**Picking a crystal from point defects in crystals that contain silicon to match a set defect formation energy**

Question: which of these 13 point defects in crystals that contain silicon reaches a defect formation energy of -3.2 eV, within 0.3 eV? I answer it by calculating candidates one by one with PET-OMAD-S+D3(BJ) in UPET 0.3.1.

I start from the outward shifts of the neighbours found in earlier calculations, listed here for each candidate.

| candidate | crystal structure | defect | mean outward shift of neighbours (Å) |
|---|---|---|---|
| Si4GeC5 | R3m | Si-on-C antisite (site 3 of 5), cell of 40 atoms | 0.23 |
| SiO2 | P1 | O vacancy (site 6 of 8), cell of 23 atoms | -0.18 |
| SiC | zinc blende | Si vacancy, cell of 53 atoms | 0.13 |
| MoSi2 | P6_222 | Mo vacancy, cell of 26 atoms | -0.06 |
| W2MoSi6 | C222 | W-on-Mo antisite, cell of 36 atoms | 0.00 |
| ZrSi3Ge2N8 | Cc | Si-on-Ge antisite (site 1 of 2), cell of 28 atoms | -0.08 |
| Si3Ge4Sn3 | R3m | Ge-on-Sn antisite (next to 1 Ge and 3 Si), cell of 30 atoms | -0.14 |
| RuSi | P2_13 | Si vacancy, cell of 31 atoms | -0.04 |
| Si3Ge3N8 | R-3m | Ge-on-Si antisite (6-fold site), cell of 28 atoms | 0.06 |
| IrSi | P2_13 | Ir-on-Si antisite, cell of 32 atoms | 0.03 |
| HfPtSi | half-Heusler | Si vacancy, cell of 23 atoms | 0.06 |
| Si5SnC6 | P3m1 | Si-on-Sn antisite, cell of 48 atoms | -0.19 |
| Si7SnC8 | Cm | C vacancy (site 8 of 8), cell of 31 atoms | 0.03 |

I choose using a trend from earlier results for point defects in crystals that contain silicon: where the outward shift of the neighbours is larger, the defect formation energy is mostly higher as well. I start with the Ge-on-Si antisite in Si3Ge3N8, whose defect formation energy comes out as 2.6 eV. The value is too high, so the next candidate is the O vacancy in SiO2, with a smaller outward shift of the neighbours of -0.18 Å. It yields 1.1 eV. The result is above the target. Next I try the Si-on-Sn antisite in Si5SnC6, whose outward shift of the neighbours is smaller (-0.19 Å), and obtain -3.2 eV. This crystal meets the requirement, and the search ends.